Screening crystals that contain scandium by mean nearest-neighbour distance

Question: which of 15 crystals that contain scandium has a mean nearest-neighbour distance of 2.2957 Å, within 0.0400 Å? We calculate the mean nearest-neighbour distance with PET-MAD-S 1.6 in UPET, one candidate at a time. The mean atomic mass is known for all candidates. Here it is:

```
candidate   structure  mean atomic mass (u)
YSc3InN5           Cm                    41
Sc3PbB          Pm-3m                    71
Sc2GaInSe6      P-3m1                    75
ScInAu2       Heusler                   138
Ca2Sc2As2C      P-6m2                    47
MgSc2        P6_3/mmc                    38
ScN          P6_3/mmc                    29
YSc2N3          P-3m1                    37
Sc3Zn2AlO8       R-3m                    30
LaScAl2O6      P4/mmm                    33
LiScSeS         P-6m2                    41
Sc6GaInN8          C2                    35
ScAl2Ga3N6       P31m                    33
ScInB2O6          R-3                    28
ScVGaAs        Pmn2_1                    60
```

Earlier results for crystals that contain scandium show that those with a higher mean atomic mass mostly have a larger mean nearest-neighbour distance. That guides the choice here. The first run, for ScAl2Ga3N6, gives 1.9254 Å. Too low. So next a crystal with a higher mean atomic mass: ScVGaAs, whose mean atomic mass is 60 u. It gives 2.5616 Å. Join the last two results with a straight line and the target falls at a mean atomic mass near 49 u. We take Ca2Sc2As2C, with 47 u, and get 2.6011 Å. Ca2Sc2As2C moves us away from the target instead of toward it. The mean atomic mass alone does not settle it. We go on searching. Since that is too high, we pick a crystal with a lower mean atomic mass, namely Sc6GaInN8 at 35 u. It gives 2.2127 Å. Linear estimate from the last two results: a mean atomic mass of about 38 u. The closest remaining candidate is MgSc2 (38 u). Result: 3.0505 Å. Above target. Next is YSc2N3, with a lower mean atomic mass of 37 u. Result: 2.2981 Å. That matches the target of 2.2957 Å, so this crystal is the one, found after six runs.